Finding the share of Se replaced by P that gives Bi2Se3 (R-3m) a chosen lattice parameter a

What share of Se replaced by P gives Bi2Se3 (R-3m) a lattice parameter a of 4.145 Å, within 0.003 Å? PBE+D3(BJ) calculations in the unnamed code provide the answer. Calculations are available only at 0, 4.76, 8.33 and 16.67 %.

A first run at 8.33 % yields 4.110 Å.

The result lies below the target, and one run cannot tell which way to move. Trying 0 % gives 4.144 Å.

The search therefore ends, since the result is within the tolerance.